For Mo (bcc), a bulk modulus of 260.83 GPa is wanted, within 4.00 GPa. The share of Mo replaced by Ta that gives it is found from PET-OMAD-S calculations in UPET 0.3.1. No settings other than 0, 25, 50, 75 and 100 % can be used for the runs.

The first run is made at 25 %. It gives 241.56 GPa. Too low a value is obtained. One run does not show the direction. A second run is therefore made at 0 %, with 258.54 GPa. This lies within the tolerance of the target. The search is finished after two runs.